We seek, among 16 films with (100) faces, a crystal whose work function is 2.71 eV, to within 0.06 eV. Candidates are calculated one after another with PBE in VASP. The following table gives the mean nearest-neighbour distance of the candidates. The values come from earlier calculations.

| candidate | crystal structure | film | mean nearest-neighbour distance (Å) |
|---|---|---|---|
| La2Co2SiSn(100) | – | 8 Å, Sn at the surface | 2.514 |
| NbNi3(100) | Pmmn | 8.5 Å | 2.515 |
| AlGa4P5(100) | I-4 | 4.4 Å | 2.349 |
| Ag(100) | C2/m | 8.8 Å | 2.861 |
| NiPtSiGe(100) | P2_1 | 9.7 Å | 2.410 |
| ZrHf2TiSi4(100) | – | 11 Å, Ti at the surface | 2.600 |
| Ni3Sn(100) | Pmmn | 4.3 Å | 2.524 |
| CaZn2Si2(100) | Imm2 | 4.1 Å | 2.652 |
| AlCu(100) | C2/m | 11.0 Å | 2.473 |
| CuAgAu2Sn2(100) | Immm | 6.1 Å | 2.732 |
| Ca6MgAu(100) | C2/m | 17.7 Å | 3.052 |
| LiAl3(100) | I4/mmm | 10.1 Å | 2.803 |
| CoNiSiGe(100) | P2_1 | 9.2 Å | 2.303 |
| TiIrSi2(100) | Pmn2_1 | 7.9 Å | 2.450 |
| TiNiSi2(100) | – | 8 Å, Ti at the surface | 2.403 |
| TiMo(100) | Cmmm | 9.5 Å | 2.620 |

Among films with (100) faces, a larger mean nearest-neighbour distance has in earlier results mostly gone together with a smaller work function. The search draws on this tendency. The first candidate is Ag(100). Its work function comes out as 4.17 eV. This is too high, so a crystal with a larger mean nearest-neighbour distance comes next. It is Ca6MgAu(100), with a mean nearest-neighbour distance of 3.052 Å, and it gives 2.73 eV. The result falls within the tolerance around the target. This crystal is therefore the one looked for, found after two runs.